Selecting from crystals of three elements a crystal with a wanted minimum direct gap

Exercise: which of 8 crystals of three elements has a minimum direct gap of 0.73 eV, within 0.10 eV? The minimum direct gap is calculated with RPBE in GPAW 26.7.0, one candidate at a time. The structures had been relaxed beforehand with a different method, PBE. Each candidate's mean atomic mass is available from the start:

```json
[
  {"candidate": "MgZnO2", "structure": "P3m1", "mean atomic mass (u)": 30.4},
  {"candidate": "GaInP2", "structure": "P-4m2", "mean atomic mass (u)": 61.6},
  {"candidate": "LiTaO3", "structure": "R3c", "mean atomic mass (u)": 47.2},
  {"candidate": "LiNbO3", "structure": "R3c", "mean atomic mass (u)": 29.6},
  {"candidate": "TiSi2O6", "structure": "C222", "mean atomic mass (u)": 22.2},
  {"candidate": "Pb2SeS", "structure": "P4/mmm", "mean atomic mass (u)": 131.4},
  {"candidate": "Ba3HfO5", "structure": "I4/mcm", "mean atomic mass (u)": 74.5},
  {"candidate": "YAl3N4", "structure": "Cmmm", "mean atomic mass (u)": 28.2}
]
```

For crystals of three elements, earlier results show that those with a higher mean atomic mass mostly have a smaller minimum direct gap, so the choice follows mean atomic mass. Candidate 1 is TiSi2O6, which gives 4.02 eV. Too high, so the next pick has a higher mean atomic mass: Pb2SeS, 131.4 u, giving 0.40 eV. To bring the value up, we choose a lower mean atomic mass. Ba3HfO5 has 74.5 u and gives 2.80 eV. After three runs, the search for 0.73 eV stops without a match. The results and the search rule require a mean atomic mass between 74.5 u and 131.4 u, and none of the remaining candidates lies in that interval. The nearest value found was 0.40 eV, for Pb2SeS.